# Finding the share of In replaced by Al that gives ScIn3O6 (R3) a chosen elastic constant C33

Here the task is to find the share of In replaced by Al that brings the elastic constant C33 of ScIn3O6 (R3) to 215.51 GPa, with a tolerance of 7.00 GPa. The runs are done with PBEsol in VASP. Runs are possible at 0, 33.3, 66.7 and 100 %, and at no other settings.

I begin at 66.7 %, which gives 251.39 GPa. Too high, then. I do not yet know which way to move, so I try 33.3 %, which gives 249.92 GPa. The last step went the right way but not far enough, so I go on to 0 %. This gives 219.17 GPa. That meets the target: at 0 % the value is 219.17 GPa, and it took three runs.